### On the thickness of a film with (110) faces at which AlN (zinc blende) attains a set band gap

For AlN (zinc blende), the thickness of a film with (110) faces is varied until the band gap equals 1.6 eV within 0.1 eV. All runs use PBE in ABINIT 10.8.3. Structures were relaxed beforehand with PBEsol, not with the method used here. The available settings are limited to 4.6, 9.3, 13.9 and 18.6 Å.

The search begins at 18.6 Å, which gives 2.8 eV.
An extreme setting was used first and produced a result above the target. Only one side of the range is left to search. 13.9 Å gave 2.7 eV.
Not far enough yet. Continuing in the same direction, the run at 9.3 Å gives 2.6 eV.
The direction was right, the step too short. The next run, at 4.6 Å, gives 1.6 eV.
This result lies within the tolerance, so no further runs are needed. Total: four runs.